A crystal with a chosen minimum direct gap among crystals of space group P-4m2

Which of 9 crystals of space group P-4m2 has a minimum direct gap of 1.211 eV, within 0.100 eV? We calculate the minimum direct gap for one candidate at a time, using r2SCAN+D3(BJ) in the unnamed plane-wave code.

We already have the formation energy for each candidate from earlier calculations. Here they are.

```
candidate  formation energy (eV/atom)
ScTaO4                          -3.38
TaAlO4                          -3.01
Ga2AsP                          -0.48
Al2AsP                          -0.66
CdCl2                           -1.31
YTaO4                           -3.37
Zr3HfO8                         -3.77
In2AsP                          -0.36
Zr3HfSe8                        -1.28
```

For crystals of space group P-4m2, earlier results show that the formation energy and the minimum direct gap mostly move in opposite ways. So a higher formation energy points to a smaller minimum direct gap. I chose candidates with this in mind.

We start with In2AsP. The result is 0.603 eV. The value is too low, so the next crystal needs a lower formation energy. We try Al2AsP (-0.66 eV/atom) and get 1.797 eV. The last two results give a linear estimate of about -0.51 eV/atom for the formation energy. Among those left, Ga2AsP is nearest, at -0.48 eV/atom. It gives 1.645 eV. The search ends here without a match. From the results so far and the search rule, the wanted crystal should have a formation energy between -0.48 eV/atom and -0.36 eV/atom. None of the untried candidates has a formation energy in this range. The closest result was that of Ga2AsP, with 1.645 eV.